Among 13 bismuth-doped crystals, the aim is one with a substitution energy of 7.41 eV, give or take 0.30 eV. The substitution energy is calculated with PBE in VASP for one candidate after another.

For every candidate, the change in volume per atom is known from previous calculations:

| candidate | crystal structure | defect | change in volume (%) |
|---|---|---|---|
| ZrTi2N3 | Immm | Bi-doped, cell of 30 atoms | 4.6 |
| Cd4Hg2Se5S | P3m1 | Bi-doped, cell of 36 atoms | 1.6 |
| SrSnO3 | cubic perovskite | Bi-doped, cell of 40 atoms | 2.8 |
| GeSb4Te4 | P-3m1 | Bi-doped, cell of 36 atoms | 0.5 |
| TiSiC2 | P3m1 | Bi-doped, cell of 48 atoms | 2.7 |
| Si5GeC4 | Cm | Bi-doped, cell of 30 atoms | 4.5 |
| S | P3_121 | Bi-doped, cell of 27 atoms | 3.3 |
| TaWMoN3 | R3 | Bi-doped, +0.75% biaxial strain in the (0001) plane, cell of 24 atoms | 3.1 |
| Ir3RuO8 | Cmmm | Bi-doped, cell of 24 atoms | 5.0 |
| TiGeO4 | Pnc2 | Bi-doped, cell of 24 atoms | 5.7 |
| Sb2AsPO10 | C2 | Bi-doped, cell of 28 atoms | 2.8 |
| La3Sn | Cu3Au type | Bi-doped, cell of 32 atoms | 0.3 |
| SnSe2 | I4_1/amd | Bi-doped, cell of 24 atoms | 1.3 |

Previous results offer a hint for bismuth-doped crystals: where the change in volume per atom is larger, the substitution energy is mostly higher too.

The first candidate is Bi-doped Si5GeC4, and its substitution energy comes out as 4.71 eV. To bring the value up, a crystal with a larger change in volume per atom is chosen: Bi-doped TiGeO4, at 5.7 %. It gives 7.39 eV. This crystal fits, and the search ends here.